The task is to pick, from 9 crystals of space group P3m1, a crystal whose volume per atom is 20.825 Å³, within 0.500 Å³. The volume per atom is computed with PBEsol in Quantum ESPRESSO 7.5, one candidate after another. The table below lists the mean atomic mass of each candidate, which is known in advance.

```
candidate,mean atomic mass (u)
HfNbAlC,77.60
MgHgO2,64.22
HfSnPbC,129.10
Mg2Zn2SeS3,44.32
Al4GaInN6,31.38
Ga2In2As3P,78.10
In2BAs3,77.54
BaGaGeH,70.17
ScTiN2,30.21
```

Earlier results for crystals of space group P3m1 suggest that a higher mean atomic mass usually goes with a larger volume per atom, and we use that to guide the choice.

1. For the first calculation I took In2BAs3. The result is 23.212 Å³.
2. That is too high, so the next candidate should have a lower mean atomic mass: MgHgO2, with 64.22 u. It gives 14.374 Å³.
3. The value is below the target. A crystal with a higher mean atomic mass is needed, so I took BaGaGeH (mean atomic mass of 70.17 u), and it gives 20.567 Å³.

That is within tolerance, so this crystal is the answer to the search.